# Selecting among films that contain oxygen by electron affinity

The question to be answered is which of 10 films that contain oxygen has an electron affinity of 6.565 eV, within 0.100 eV. The electron affinity is calculated for one candidate at a time with MS2 in VASP 6.6.1. All structures used here had been relaxed beforehand, with PBE. For each candidate, the band gap has been calculated previously. These values are collected in the table.

| candidate | crystal structure | film | band gap (eV) |
|---|---|---|---|
| ZnSnO3(100) | C2/m | 10.4 Å | 1.7 |
| SiO2(100) | rutile | 10.6 Å | 5.1 |
| SnO2(100) | rutile | 12.1 Å | 1.6 |
| SiGeO4(010) | P2_12_12 | 9.4 Å | 3.5 |
| Ge2N2O(010) | Cmc2_1 | 11.7 Å | 2.0 |
| CaMoO4(001) | I4_1/a | 11.6 Å | 3.5 |
| TeO2(010) | P2_12_12_1 | 10.2 Å | 3.0 |
| Si2N2O(010) | Cmc2_1 | 11.1 Å | 3.4 |
| HfSiO4(010) | Cmmm | 13.1 Å | 1.8 |
| YScO3(11-20) | P3m1 | 7.1 Å | 3.1 |

For films that contain oxygen, earlier results indicate that the electron affinity is mostly smaller where the band gap is larger. This trend is used in choosing the next candidate.

The first candidate is SiO2(100), and its electron affinity is found to be 3.845 eV. As the result is too low, TeO2(010) is taken next, its band gap of 3.0 eV being smaller. The calculation gives 2.953 eV. For TeO2(010), the value departs from the target instead of approaching it, which shows that the band gap is not the only factor. The search goes on. Since the result falls short of the target, the next candidate should have a smaller band gap. SnO2(100) is chosen (1.6 eV), and 6.634 eV is obtained. The crystal sought has thus been found, after three runs.